Finding the biaxial strain in the (100) plane that gives NiAuSn8 (C222) a wanted volume per atom

At which biaxial strain in the (100) plane does the volume per atom of NiAuSn8 (C222) reach 25.01 Å³, within 0.03 Å³? To answer this, calculations with SevenNet-l3i5 in SevenNet 0.13.0 are run at several settings. For this question we are restricted to runs at -1.2, 0, +1.2 and +2.4 %.

A first calculation at −1.2 % returns 24.61 Å³. The result up to this point is too low. It is known that stretching a crystal usually gives it more volume, so the setting has to be shifted accordingly, and with 0 % the calculation gives 24.80 Å³. Drawing a straight line through the two latest results, we expect the target near +1.3 %. We therefore run at +1.2 %, the closest setting available, and obtain 25.00 Å³. That is within the tolerance around the target of 25.01 Å³, which brings the search to an end.